**The formation energy of crystals of three elements and the search for a given value**

Which of 12 crystals of three elements has a formation energy of −3.0376 eV/atom, within 0.1000 eV/atom? To find out, I calculated the formation energy of the candidates one at a time with LDA in the unnamed plane-wave code.

The following table gives the mean nearest-neighbour distance of the candidates, taken from earlier calculations.

```
candidate,mean nearest-neighbour distance (Å)
Sc3TiN4 (Pm-3m),2.18
ZrSi5N8 (I-4),1.75
LiAuSb (P-43m),2.73
CdSnTe2 (R-3m),3.01
La2I3F3 (Amm2),2.65
Ru2AsSe (Pmm2),2.45
ZrNb3O8 (Cmmm),2.02
NiCu2Au (P2/m),2.55
Zn5CdS6 (P3m1),2.31
WMoSi4 (Cmmm),2.57
ScTaO4 (Pc),1.98
CoAuSn8 (C222),2.66
```

To choose the next candidate, I relied on earlier results for crystals of three elements: those with a larger mean nearest-neighbour distance mostly show a higher formation energy.

1. For Sc3TiN4, the first candidate, the result was −2.2561 eV/atom.
2. The result being too high, the next candidate was ScTaO4, which has a smaller mean nearest-neighbour distance (1.98 Å). It gave −3.5524 eV/atom.
3. A linear estimate from the last two results gives a mean nearest-neighbour distance of about 2.06 Å. The closest remaining candidate is ZrNb3O8, with 2.02 Å, which gave −3.0495 eV/atom.

The search can stop here, as this crystal matches the target value, −3.0376 eV/atom.